Finding the biaxial strain in the (001) plane at which ZnCd3Te4 (Cm) reaches a given density

The question is this. At which biaxial strain in the (001) plane does the density of ZnCd3Te4 (Cm) reach 5.70 g/cm³, within 0.02 g/cm³? Calculations with bond-order in LAMMPS will answer it. Only the settings -3, -1.5, 0, +1.5 and +3 % can be computed. Values between them are not available.

At 0 %, the starting point, the value is 5.87 g/cm³. The current value is too high. We recall that stretching a crystal usually lowers its density. This points to +3 % as the next setting, and the calculation gives 5.69 g/cm³. The result is close enough to 5.70 g/cm³. The search is complete after two runs. An interpolation between the runs places the exact value of 5.70 g/cm³ at about +2.83 %.